Our goal is a formation energy of −2.366 eV/atom, within 0.100 eV/atom, and the candidates are 12 crystals that contain lanthanum. Each is calculated separately with SevenNet-0 using SevenNet. The volume per atom of every candidate is already known from earlier calculations, as the following table shows.

```
candidate      structure  volume per atom (Å³)
LaAgO2              R-3m                 19.81
LaScSb2O6            R3m                 18.54
LaYSc2O6          Pmn2_1                 13.09
La5Sb3          P6_3/mcm                 33.05
NaCa2LaTi4O12      P-42m                 11.66
KLaO2           P6_3/mmc                 22.28
Cs2LaTa2O8        P4/mmm                 18.22
LaAl3Ag             I4mm                 21.29
La3NbO7             Cmmm                 15.68
LaMnAs            P4/nmm                 20.93
LaF3            P6_3/mmc                 14.03
La6ZnInC2         P4/mmm                 28.38
```

Earlier results for crystals that contain lanthanum show that those with a larger volume per atom mostly have a higher formation energy as well. This trend guides the choice of which candidate to try next.

We start with La5Sb3, for which the calculation gives −0.982 eV/atom.

Being above the target, the result points toward a smaller volume per atom, so we calculate La6ZnInC2 (28.38 Å³) and find −0.275 eV/atom.

The calculation for La6ZnInC2 goes against the rule of thumb, since the result moved away from the target. Other factors besides the volume per atom matter, but we continue the search. Because the last value is too high, the next candidate should have a smaller volume per atom. Cs2LaTa2O8, at 18.22 Å³, is chosen and yields −2.618 eV/atom.

The linear estimate based on the two most recent results is a volume per atom of about 19.31 Å³. LaAgO2 comes closest among the remaining crystals, at 19.81 Å³, and gives −2.238 eV/atom.

If the last two results are joined by a straight line, the target falls at a volume per atom of about 19.27 Å³. The nearest candidate still available is LaScSb2O6, at 18.54 Å³, with a result of −2.388 eV/atom.

This crystal is therefore the one the search was looking for.